## Biaxial strain in the (11-20) plane required for a target density in AuSn (NiAs type)

Goal: a density of 11.408 g/cm³ for AuSn (NiAs type), within 0.010 g/cm³, set by biaxial strain in the (11-20) plane. All runs are PBEsol calculations in GPAW 26.7.0. The answer must come from runs at 0, +1, +2 and +3 %, since these are the only settings that can be computed.

The first run, at 0 %, gives 11.607 g/cm³. The current value is too high, and stretching a crystal usually lowers its density. The search therefore moves to +2 %. The result there is 11.483 g/cm³. From a straight line through the last two points, the target lies near +3.2 %. At +3 %, the nearest setting, the result is 11.407 g/cm³. That meets the target within the tolerance. The search stops here after three runs.